Band gap of MgZn3O4 (Cm) as a function of biaxial strain in the (100) plane

At which biaxial strain in the (100) plane does the band gap of MgZn3O4 (Cm) reach 1.369 eV, within 0.004 eV? We answer this with PBE calculations in SIESTA 5.4.2. The accessible settings are restricted to -4.5, -3, -1.5 and 0 %.

The run at −4.5 % returns 1.301 eV. Since the first run used an end setting and fell short, the remaining candidates lie on one side only. The next run, at −3 %, gives 1.341 eV. The last two results, joined by a straight line, meet the target near −1.9 %. At −1.5 %, the closest available setting, the value is 1.368 eV. With this result within tolerance, the search for 1.369 eV ends.